At which biaxial strain in the (001) plane does the density of SnF2 (P4_12_12) reach 4.918 g/cm³, within 0.010 g/cm³? I answer this with PBEsol calculations in VASP. I can run calculations only at the following settings: -1, 0, +1 and +2 %.

The first run, at +2 %, gives 4.840 g/cm³. The value so far is too low. Since stretching a crystal usually lowers its density, I moved to 0 %, which gives 4.987 g/cm³.

Fitting a straight line to the last two runs, I expect the target near +0.9 %. The run at +1 %, the nearest option, gives 4.915 g/cm³. This result lies within the tolerance of the target, and I stop after three runs.